The question is which of 12 films with (010) faces has an electron affinity of 4.097 eV within 0.050 eV. To answer it, we calculate the electron affinity with PBE in Quantum ESPRESSO, taking the candidates one by one. Each candidate's band gap is already available from earlier calculations, and the table below sets these values out.

| candidate | crystal structure | film | band gap (eV) |
|---|---|---|---|
| Cd4Se3S(010) | Cm | 6.5 Å | 1.748 |
| LiPbIO(010) | C2/m | 10.1 Å | 2.631 |
| Sr2HfO4(010) | Pbam | 15.5 Å | 2.818 |
| GaIn5As6(010) | Cm | 19.4 Å | 0.260 |
| Ag2Te(010) | P2_1/c | 9.1 Å | 0.588 |
| ZnCd2Se2S(010) | Cm | 4.2 Å | 2.074 |
| Al2GaIn2P5(010) | Cm | 4.0 Å | 2.017 |
| ZrO2(010) | – | 10 Å, O at the surface | 3.242 |
| Na2Bi2TeS3(010) | Cm | 8.3 Å | 1.634 |
| ZnGeN2(010) | Pna2_1 | 6.5 Å | 1.536 |
| Li2ScBiS4(010) | C2/m | 7.6 Å | 2.440 |
| AlH3(010) | Pnnm | 11.1 Å | 2.838 |

Earlier results for films with (010) faces show that those with a larger band gap mostly have a smaller electron affinity, and this guides our choice among the candidates.

For the first candidate, ZnCd2Se2S(010), the electron affinity comes to 3.769 eV. To raise the result, a candidate with a smaller band gap is selected: Cd4Se3S(010) (1.748 eV), giving 4.130 eV. This crystal thus meets the target of 4.097 eV within the tolerance, and the search is complete after two runs.